My aim was to find a crystal among 9 crystals of space group P-3m1 that contain chlorine with an elastic constant C12 of 38.3 GPa, allowing a deviation of 1.0 GPa. Each candidate was calculated separately with PBE in VASP. The following table shows the volume per atom of the candidates, as known from earlier calculations.

```
candidate	volume per atom (Å³)
Cs2GaAgCl6	31.97
Ca2NCl	19.59
Rb3BrCl2	33.76
Na3ICl2	26.68
CsTlCl2	39.22
KTlCl2	33.68
Na3I2Cl	30.55
Cs2CrAgCl6	31.31
Ag3Br2Cl	23.91
```

My choice was guided by a trend in earlier results for crystals of space group P-3m1 that contain chlorine: those with a larger volume per atom mostly have a lower elastic constant C12.

1. I began the search with Cs2GaAgCl6 and obtained 6.6 GPa.
2. Since the result was below the target, I moved to a smaller volume per atom and tried Ca2NCl (19.59 Å³), which gave 38.2 GPa.

That meets the target of 38.3 GPa within the tolerance, so this is the crystal I wanted, found after two runs.